For AlGa4P4N (R3m), the biaxial strain in the (0001) plane is adjusted until the density comes to 4.161 g/cm³, within 0.010 g/cm³. The density is calculated with rMS-RPBEl in VASP 6.6.1. Runs are available only at -4.5, -3, -1.5 and 0 %.

The search starts at -4.5 %. The result is 4.265 g/cm³.

The last result was too high. The next setting was chosen on the side indicated by a known effect. That effect is that stretching a crystal usually lowers its density. With -1.5 %, the value is 4.070 g/cm³.

A linear estimate from the last two runs puts the target near -2.9 %. The closest setting is -3 %, which gives 4.168 g/cm³.

This meets the target. At -3 %, the value is 4.168 g/cm³.

The runs are summarized in the table below. They appear in the order in which they were carried out.

| strain (%) | density (g/cm³) |
|---|---|
| -4.5 | 4.265 |
| -1.5 | 4.070 |
| -3 | 4.168 |